We look for the pressure at which the c-axis product of resistivity and mean free path of In (I4/mmm) reaches 7.321 ×10⁻¹⁶ Ω m², within 0.009 ×10⁻¹⁶ Ω m², and answer this with PBEsol calculations in the unnamed code. At present the workflow accepts just the settings 0, 0.5, 1 and 2 GPa.

The first result is 7.515 ×10⁻¹⁶ Ω m², at 0 GPa.

At the outermost setting the first run gives a value that is too high. The remaining candidates all lie on one side, and the next run, with 1 GPa, gives 7.382 ×10⁻¹⁶ Ω m².

We keep the direction and extend the step to 2 GPa. The result is 7.325 ×10⁻¹⁶ Ω m².

The result matches 7.321 ×10⁻¹⁶ Ω m² within the tolerance, and the search stops after three runs.